The objective was a mean nearest-neighbour distance of 2.388 Å, within 0.020 Å, from one of 11 crystals of space group R3. Candidates were calculated one after another in the unnamed plane-wave code with r2SCAN+rVV10. Known values of the mean atomic mass for the candidates are tabulated below.

| candidate | mean atomic mass (u) |
|---|---|
| Li2BiAsO6 | 39.4 |
| AlGa5N6 | 38.3 |
| MgHf2ZnO6 | 54.3 |
| Al4Pt3Ir | 110.7 |
| GaAsP2S6 | 39.9 |
| TiCoCl6 | 39.9 |
| HfTiZn2O6 | 45.3 |
| CoNi3Si4 | 43.4 |
| LaScFeBiO6 | 54.5 |
| ZrTiZn2O6 | 36.6 |
| AlGa5As6 | 68.8 |

The choice was guided by earlier results for crystals of space group R3, among which a higher mean atomic mass mostly went with a larger mean nearest-neighbour distance.

A first calculation for Al4Pt3Ir returned 2.564 Å. With the result too high, the search moved to a lower mean atomic mass: AlGa5As6 (68.8 u), which gave 2.443 Å. Too high. The next candidate, LaScFeBiO6, had a lower mean atomic mass (54.5 u) and gave 2.082 Å. The search was closed after three runs with no crystal found. The guiding rule and the results placed the required mean atomic mass between 54.5 u and 68.8 u. No remaining candidate had a mean atomic mass in that interval. The nearest value recorded was 2.443 Å, for AlGa5As6.